For Sc2GeTe3Se (Imm2), the biaxial strain in the (001) plane is varied until the mean nearest-neighbour distance lies within 0.004 Å of 2.740 Å. The mean nearest-neighbour distance at each setting is calculated with SevenNet-l3i5 in SevenNet 0.13.0. Runs are available only at -3.6, -2.4, -1.2 and 0 %.

At 0 %, the starting point, the result is 2.811 Å. The current value is too high, and stretching a crystal usually moves its atoms apart. This points to -1.2 % as the next setting. It gives 2.794 Å.

Moving on in the same direction to -2.4 % gives 2.760 Å. A linear estimate from the last two runs puts the target near -3.1 %. The closest setting available is -3.6 %, and it yields 2.738 Å. This is within the tolerance, and the search ends.